At which isotropic strain does the width of the top valence band of GaCuSe2 (chalcopyrite) reach 1.27 eV, within 0.01 eV? Calculations with LDA in the unnamed code answer this. Only the settings -2.25, -1.5, -0.75 and 0 % are available for runs.

The search starts at 0 % with a result of 1.11 eV. The value from the first run, made at an end of the range, is too low. The settings left all lie on one side. The next run uses -1.5 % and yields 1.21 eV.

From a straight line through the last two results, the target lies near -2.40 %. At -2.25 %, the closest available setting, the result is 1.27 eV. The tolerance is met, which completes the search after three runs.